# Finding the biaxial strain in the (0001) plane that gives Nb6CN2 (P-3m1) the wanted volume per atom

We want to find the biaxial strain in the (0001) plane at which Nb6CN2 (P-3m1) has a volume per atom of 13.518 Å³, within 0.020 Å³. The runs are done with MACE-MPA-0 in MACE 0.3.16. Keep in mind that calculations are available only at -3, -2, -1 and 0 %, so the answer has to be one of these settings.

The calculation at 0 % comes out at 13.778 Å³. So far the result is too high. Recall that stretching a crystal usually gives it more volume. Following that, we try -1 % next and obtain 13.640 Å³. Drawing a straight line through the last two results, we expect the target at about -1.9 %. The nearest setting we can use is -2 %, and it gives 13.519 Å³. The result lies within the tolerance, and we are done.

All runs discussed so far are collected below in the order in which they were made.

```
strain (%)  volume per atom (Å³)
0                         13.778
-1                        13.640
-2                        13.519
```